This search looks for the number of layers that gives GeS2 (P4_2/nmc) an electron affinity of 4.43 eV, within 0.02 eV. Each run is a calculation with PBE+D3(BJ) in PySCF. Runs were possible at a fixed set of values, namely 1, 2, 3 and 4 layers.

We start at 3 layers. The result is 4.51 eV.

That is too high. A single run does not show which way to go, so a second run follows at 2 layers. It gives 4.43 eV.

This result is close enough to the target of 4.43 eV. The search is over after two runs.